Runs with PBEsol in VASP are used to find the biaxial strain in the (100) plane at which TaNbO5 (P2/m) reaches a volume per atom of 12.34 Å³. A deviation of up to 0.02 Å³ is accepted. Calculations can be done for -1, -0.5, 0, +0.5 and +1 % and for no other setting.

First run: at 0 %, the value is 12.27 Å³.

The current value is too low. The next setting follows from physics, because stretching a crystal usually gives it more volume. We choose +0.5 %. It yields 12.35 Å³. This is close enough to the target of 12.34 Å³. The search is complete.